Controlling the density of Cd8Te3Se4S (P3m1) through the biaxial strain in the (0001) plane

Which biaxial strain in the (0001) plane brings the density of Cd8Te3Se4S (P3m1) to 5.63 g/cm³, within 0.01 g/cm³, was established by successive PET-OMAD-S calculations with UPET. Calculations are available only at -1, -0.5, 0, +0.5 and +1 %, so the search is confined to these settings.

The first calculation, at 0 %, gives 5.66 g/cm³.

It is known that stretching a crystal usually lowers its density. As the result so far was too high, the search continued with +1 %, yielding 5.59 g/cm³.

The straight line connecting the two latest results crosses the target at about +0.43 %, and the nearest available choice, +0.5 %, gives 5.63 g/cm³.

This lies within the tolerance, and the search ended there.

A summary of every run described above, listed in chronological order, is provided in the table below.

```
strain (%),density (g/cm³)
0,5.66
1,5.59
0.5,5.63
```